Target for HfRhGe (P-62m): a density of 12.585 g/cm³, within 0.040 g/cm³. I vary the biaxial strain in the (10-10) plane and calculate each setting with PBEsol in VASP. I can only run the calculations at -3, -1.5, 0, +1.5 and +3 %.

At −1.5 % the first run gives 12.430 g/cm³. The last result is too low, and stretching a crystal usually lowers its density. I therefore chose −3 % as the next setting. Result: 12.604 g/cm³.

That is inside the tolerance, and I need no further runs. For exactly 12.585 g/cm³, interpolation between the runs gives a setting of about −2.84 %.